# Screening zinc vacancies for a target defect formation energy

The goal is a defect formation energy of 2.840 eV, within 0.100 eV. We test 11 zinc vacancies one by one, using PET-OMat-S in UPET. Earlier calculations give the outward shift of the neighbours of each candidate:

| candidate | crystal structure | defect | mean outward shift of neighbours (Å) |
|---|---|---|---|
| Mg3ZnO4 | Pm-3m | Zn vacancy, cell of 31 atoms | 0.1 |
| Zn2TeSe | P3m1 | Zn vacancy (next to 4 Se), cell of 31 atoms | 0.0 |
| Zn2CdS3 | P3m1 | Zn vacancy (site 1 of 2), cell of 23 atoms | 0.0 |
| MgZn4O5 | Imm2 | Zn vacancy (site 2 of 2), cell of 29 atoms | 0.2 |
| MgZn4CdO6 | P3m1 | Zn vacancy (site 1 of 4), cell of 35 atoms | 0.4 |
| Zn4Te2SeS | Amm2 | Zn vacancy (next to 2 S and 2 Te), cell of 31 atoms | 0.0 |
| Zn2SeS | P3m1 | Zn vacancy (site 1 of 6), cell of 35 atoms | −0.2 |
| MgZnSe2 | P3m1 | Zn vacancy, −0.8% biaxial strain in the (0001) plane, cell of 35 atoms | −0.1 |
| MgZn2Te3 | P-4m2 | Zn vacancy (site 1 of 2), cell of 23 atoms | −0.1 |
| ZnGeP2 | P-4m2 | Zn vacancy, cell of 31 atoms | −0.2 |
| Zn4Te3S | P-43m | Zn vacancy, cell of 31 atoms | −0.1 |

This trend holds for zinc vacancies in earlier results: a larger outward shift of the neighbours mostly means a higher defect formation energy. It guides the next choice.

The search begins with the Zn vacancy in MgZnSe2, which gives 3.272 eV. This is too high, so a crystal with a smaller outward shift of the neighbours is next: the Zn vacancy in Zn2SeS, with −0.2 Å. It gives 2.867 eV. The tolerance is met. The search is complete after two runs.